Screening crystals of two elements by Young's modulus

Target: a Young's modulus of 193 GPa, within 10 GPa, among 16 crystals of two elements. Candidates were calculated one by one with MACE-MPA-0 in MACE 0.3.16. Previous calculations provide the volume per atom for every candidate, listed below.

```
candidate             volume per atom (Å³)
LaAs (P6_3/mmc)                     35.442
NiTc3 (Cu3Au type)                  13.506
Ga2Au (antifluorite)                19.911
FeCu (I4_1/amd)                     11.935
CoSi (P2_13)                        10.738
TaW3 (P4_2/mmc)                     16.777
Fe7Pt (Cmmm)                        12.546
Cu3Ag (Cu3Au type)                  13.578
Mn2Ru3 (Immm)                       13.235
Mn3Fe5 (Im-3m)                      11.192
In3O4 (Fd-3m)                       14.899
In2O3 (R-3c)                        13.236
ZrNb5 (P2/m)                        18.981
ZrSn2 (Cmcm)                        23.084
HfMn (CsCl type)                    15.959
Ni2Rh3 (C2/m)                       13.107
```

For crystals of two elements, earlier results show that a larger volume per atom mostly goes with a lower Young's modulus. The choice of candidate follows this.

First up is Mn2Ru3: its Young's modulus comes out at 301 GPa. Too high. A larger volume per atom should help, so Ga2Au (19.911 Å³) comes next, giving 39 GPa. From the last two runs, a linear estimate points to a volume per atom of about 15.987 Å³. HfMn, with 15.959 Å³, is closest among the rest and yields 192 GPa. This meets the target of 193 GPa, so it is the crystal in question.